### Using thickness of a film with (110) faces to adjust the band gap of AgGaS2 (I-42d)

The goal is a band gap of 2.36 eV for AgGaS2 (I-42d), with a tolerance of 0.01 eV. We vary the thickness of a film with (110) faces and calculate each case with r2SCAN in GPAW 26.7.0. Not every setting can be computed. The runs are limited to 6, 8, 10 and 12 Å.

A first calculation at 8 Å gives 2.14 eV. Too low. Since one run gives no direction, the next run is at 12 Å, and it yields 2.06 eV. The direction was wrong. A run on the opposite side, at 6 Å, gives 2.36 eV. That is close enough to 2.36 eV, and we can stop here.

Here are all the runs from this text, set out in order. The first row is the first run made.

\begin{tabular}{lr}
\hline
thickness (Å) & band gap (eV) \\
\hline
8 & 2.14 \\
12 & 2.06 \\
6 & 2.36 \\
\hline
\end{tabular}